At what biaxial strain in the (0001) plane does the density of WSiC2 (P6_3mc) come to 8.759 g/cm³, within 0.020 g/cm³? I answered this with MACE-MPA-0 calculations in MACE 0.3.16. The calculations were limited to the settings -3, -2, -1 and 0 %. Any answer therefore refers to one of these values rather than to a point in between.

The search began with a run at 0 %, giving 8.530 g/cm³. It is known that stretching a crystal usually lowers its density. As the result up to this point was too low, this pointed towards -1 %, which gave 8.640 g/cm³. A linear estimate based on the last two runs gives about -2.1 %. The nearest available setting is -2 %, and there the result is 8.752 g/cm³. Since this is within the tolerance, the search stopped at this point, having taken three runs.